Here it is shown how one of 9 crystals that contain manganese can be found with a maximum atomic spin moment within 0.040 μB of 2.987 μB. Each calculation is made with LDA in FLEUR MaX-R8.1 and covers a single candidate. For the relaxation of the crystal structures, which was done before these calculations, rev-vdW-DF2 had been used.

The table below gives the density of states near the Fermi level for each candidate, as obtained in earlier calculations.

| candidate | structure | DOS within 0.2 eV of the Fermi level (states/eV per atom) |
|---|---|---|
| MnSnS3 | R3m | 0.466 |
| Mn2SbP2 | P6_3/mmc | 0.758 |
| MnSeS | P2/m | 0.644 |
| MnFeSe2 | P-4m2 | 1.000 |
| Mn2BiP2 | P6_3/mmc | 0.824 |
| MnNiSe2 | R3m | 0.603 |
| MnNiTe2 | R3m | 0.504 |
| MnNiS2 | R3m | 0.782 |
| Mn2Ge2O5 | P-3m1 | 0.469 |

Among crystals that contain manganese, a higher density of states near the Fermi level has mostly been found together with a smaller maximum atomic spin moment in earlier results. The search is guided by this rule.

The first candidate is Mn2BiP2, for which a maximum atomic spin moment of 2.127 μB is obtained. This result is too low, so a crystal with a lower density of states near the Fermi level is chosen next: MnNiTe2, whose density of states near the Fermi level is 0.504 states/eV per atom. It gives 2.962 μB. The crystal that was sought has thus been found.